# Tuning the mean nearest-neighbour distance of TlSnF3 (cubic perovskite) by pressure

This brief looks for the pressure at which TlSnF3 (cubic perovskite) has a mean nearest-neighbour distance of 2.5040 Å, to within 0.0040 Å. The calculations use SevenNet-l3i5 and are run with SevenNet. For reference, the available settings are 0, 1.5, 3 and 4.5 GPa, and no others.

A first run is made at 0 GPa. The result is 2.5539 Å. It is known that pressure usually brings the atoms closer together. With the current value too high, the next setting to try is 1.5 GPa, which yields 2.5275 Å. A linear estimate from the last two runs puts the target near 2.8 GPa. The closest setting that can be used is 3 GPa, and it gives 2.5024 Å. With this, the target of 2.5040 Å is reached within the tolerance, and no further runs are needed.